## Dependence of the mean nearest-neighbour distance of AgGaS2 (I-42d) on the thickness of a film with (110) faces

At what thickness of a film with (110) faces does the mean nearest-neighbour distance of AgGaS2 (I-42d) come to 2.3270 Å, within 0.0020 Å? To find out, calculations were run with PET-OMat-S in UPET. Calculations are available only at the settings 4.1, 6.1, 8.2 and 10.2 Å.

Starting at 4.1 Å, the calculation produces 2.2850 Å. The result of the first run, made at an end of the range, is too low. Only settings on one side are left, and 6.1 Å comes next, giving 2.3035 Å. The last step went in the right direction but not far enough, so the next run is made further on, at 8.2 Å. It gives 2.3171 Å. A further step in the same direction is needed, as the target was not yet reached. At 10.2 Å, the result is 2.3283 Å. This meets the target of 2.3270 Å within the tolerance, and the search concludes after four runs.

Each run mentioned above appears in the table below, listed in the order of its calculation.

```json
[
  {"thickness (Å)": 4.1, "mean nearest-neighbour distance (Å)": 2.2850},
  {"thickness (Å)": 6.1, "mean nearest-neighbour distance (Å)": 2.3035},
  {"thickness (Å)": 8.2, "mean nearest-neighbour distance (Å)": 2.3171},
  {"thickness (Å)": 10.2, "mean nearest-neighbour distance (Å)": 2.3283}
]
```